### Mean nearest-neighbour distance of AlP (zinc blende) as a function of biaxial strain in the (110) plane

Question: at which biaxial strain in the (110) plane does the mean nearest-neighbour distance of AlP (zinc blende) reach 2.375 Å, within 0.001 Å? The answer is obtained from r2SCAN calculations in VASP 6.6.1. Calculations are available only at -1, -0.5, 0, +0.5 and +1 %.

The search begins at 0 % with a result of 2.370 Å. The result is too low. The next setting, +0.5 %, was taken on the side indicated by the fact that stretching a crystal usually moves its atoms apart. It gave 2.372 Å. By a linear estimate from the two latest runs, the target lies at about +1.25 %. The run is made at +1 %, the nearest possible setting, and gives 2.375 Å. This is within the tolerance of the target, and the search ends.